**GeSnSe4 (single layer): share of Se replaced by Te required for a given lattice parameter b**

For GeSnSe4 (single layer), the lattice parameter b is to be brought to 6.41 Å, within 0.02 Å, by choice of share of Se replaced by Te. Each run is a calculation with PBEsol in VASP 6.6.1. The set of settings for which results can be obtained is limited to 0, 25, 50, 75 and 100 %.

At 25 %, the first run yields 6.60 Å. Since the value exceeds the target and one run gives no direction, the next run is at 50 %. The result is 6.70 Å.

Moving away from the target. Reversing to 0 % yields 6.40 Å. The tolerance is met, so no further run is needed. An exact value of 6.41 Å corresponds, by interpolation, to about 1.2 %.

All runs are summarised below, in the order of execution.

```
share replaced (%)  b (Å)
25                   6.60
50                   6.70
0                    6.40
```